For ZrVCN (P3m1), I searched for the biaxial strain in the (0001) plane that gives a Fermi velocity of 2.252 ×10⁵ m/s within 0.005 ×10⁵ m/s, using calculations with LDA in FLEUR. Before these calculations, I had relaxed the crystal structures with PBEsol. I could only run the calculations at 0, +0.5, +1 and +1.5 %.

My first run, at 0 %, gave 2.314 ×10⁵ m/s. I began with the extreme setting, but the value it gave was too high. All remaining settings lay on one side of it. With +0.5 % I obtained 2.281 ×10⁵ m/s.

I drew a straight line through my last two results, which crosses the target near +0.94 %. The nearest setting available was +1 %, giving 2.250 ×10⁵ m/s. That is close enough to the target of 2.252 ×10⁵ m/s, and the search ended after three runs.